Which of the crystals of space group Pmmn has the wanted formation energy

Out of 9 crystals of space group Pmmn, I wanted one whose formation energy came to -1.075 eV/atom within 0.040 eV/atom. I ran PBEsol calculations in VASP, one candidate after another.

The table below gives the known mean atomic mass of each candidate.

\begin{tabular}{lr}
\hline
candidate & mean atomic mass (u) \\
\hline
Cu2AuSn & 111 \\
Cs3AuGe4 & 111 \\
ZnSnO2 & 54 \\
PtRu5 & 117 \\
Hg2SeS & 128 \\
ZnCdO2 & 52 \\
Rb3AuGe4 & 93 \\
Zn2SeS & 60 \\
Cd2SeS & 84 \\
\hline
\end{tabular}

Earlier results for crystals of space group Pmmn showed that those with a higher mean atomic mass mostly had a higher formation energy, so I used that to guide the choice.

The first candidate was PtRu5, and its formation energy came out as 0.008 eV/atom. Since the value was too high, I went for ZnCdO2, with a lower mean atomic mass of 52 u. It came out at -1.191 eV/atom. A linear estimate from the previous two results put the target at a mean atomic mass near 58 u. Next was Zn2SeS, whose mean atomic mass of 60 u was the closest left, and it came out at -0.469 eV/atom. From a linear estimate based on the last two results, the target corresponded to a mean atomic mass of roughly 53 u. The closest remaining candidate was ZnSnO2, at 54 u, which gave -1.120 eV/atom. After four runs, I stopped the search with nothing found. The target was -1.075 eV/atom. The results and the search rule put the wanted mean atomic mass between 54 u and 60 u, and no candidate left untried had a mean atomic mass there. The nearest we got was ZnSnO2, with -1.120 eV/atom.